### Screening crystals that contain mercury by density

Among 11 crystals that contain mercury, one with a density of 4.36 g/cm³, within 0.20 g/cm³, was sought. Candidates were calculated one after another with PBEsol in SIESTA 5.4.2.

Known values of the mean atomic mass for the candidates were as follows.

| candidate | structure | mean atomic mass (u) |
|---|---|---|
| MgHgSb | half-Heusler | 115.55 |
| Hg2SnTeSe2 | Imm2 | 134.24 |
| RbHg2AsSe | I-4m2 | 128.11 |
| Zn3Hg2Te5 | I-4m2 | 123.53 |
| Mg2ZnHgSe2S2 | Amm2 | 67.08 |
| Hg2TeS | P3m1 | 140.21 |
| Mg5HgTe5S | Cm | 82.68 |
| Hg6Te3SeS2 | Cm | 144.12 |
| AgAuHg2 | Pmm2 | 176.50 |
| Ca2HgH6 | I4/mmm | 31.87 |
| HgTe | P6_422 | 164.09 |

The choice of candidates followed a trend seen in earlier results for crystals that contain mercury: where the mean atomic mass was higher, the density was mostly higher as well.

The first candidate was Hg2TeS, with a calculated density of 7.72 g/cm³. Since the value exceeded the target, Mg5HgTe5S was chosen for its lower mean atomic mass of 82.68 u. Its result was 4.29 g/cm³. The match was found here, after two runs.